Target: a maximum zone-centre phonon frequency without LO shift of 186.63 cm⁻¹, with a tolerance of 30.00 cm⁻¹. Candidates: 13 crystals that contain arsenic. Each is calculated in turn with PBEsol in VASP.

From earlier calculations, the mean nearest-neighbour distance of each candidate is already known:

| candidate | mean nearest-neighbour distance (Å) |
|---|---|
| Al3SbAs2 (P3m1) | 2.493 |
| NbAsO5 (P4/nmm) | 1.722 |
| AlSb2As3 (I-4m2) | 2.604 |
| GaInSbAs (P4mm) | 2.661 |
| PtAs2 (Pnnm) | 2.457 |
| TaNbAs4 (Cm) | 2.597 |
| As2O3 (P-3m1) | 2.128 |
| BAsO4 (I-4) | 1.513 |
| GaIn2As3 (P3m1) | 2.543 |
| Li2AuAsO4 (P-42m) | 1.871 |
| AlBSbAs (Pmm2) | 2.286 |
| MgBe2As2 (P-3m1) | 2.383 |
| BAs (R-3m) | 1.907 |

Among crystals that contain arsenic, a larger mean nearest-neighbour distance has mostly gone with a lower maximum zone-centre phonon frequency without LO shift in earlier results, and this guides which candidate we try.

We start with Al3SbAs2. Its maximum zone-centre phonon frequency without LO shift comes out as 367.54 cm⁻¹. The value is above the target. A larger mean nearest-neighbour distance is therefore sought, and GaInSbAs (2.661 Å) is calculated next, giving 202.73 cm⁻¹. That matches the target within the tolerance. This crystal is the one we were looking for.